I looked for a crystal among 11 crystals of space group P6/mmm with an elastic constant C12 of 59 GPa, give or take 2 GPa. Each candidate was calculated in turn with PET-OMat-S in UPET.

Earlier calculations already give the volume per atom for all candidates. Here they are:

\begin{tabular}{lr}
\hline
candidate & volume per atom (Å³) \\
\hline
LaNi2Si3 & 15.147 \\
La2Al3Ga3Pd4 & 18.792 \\
LaYCo6Sn4 & 17.861 \\
CaHfCu10 & 14.390 \\
ScCo3P2 & 12.486 \\
LaPd2Si3 & 17.535 \\
WB2 & 8.915 \\
NaAu2 & 19.722 \\
CaHfPd10 & 17.737 \\
SrTiGa4 & 20.953 \\
GdCo3Ni2 & 13.803 \\
\hline
\end{tabular}

I chose the next candidate using a trend from earlier results for crystals of space group P6/mmm: where the volume per atom is larger, the elastic constant C12 is mostly lower. The first candidate is LaPd2Si3, and its elastic constant C12 comes out as 97 GPa. To bring the value down I chose SrTiGa4, with a larger volume per atom (20.953 Å³). It gives 41 GPa. From a linear estimate over the last two runs, the volume per atom should be about 19.854 Å³. The closest remaining candidate is NaAu2 at 19.722 Å³, which gives 58 GPa. This crystal is the match, and the search is finished after three runs.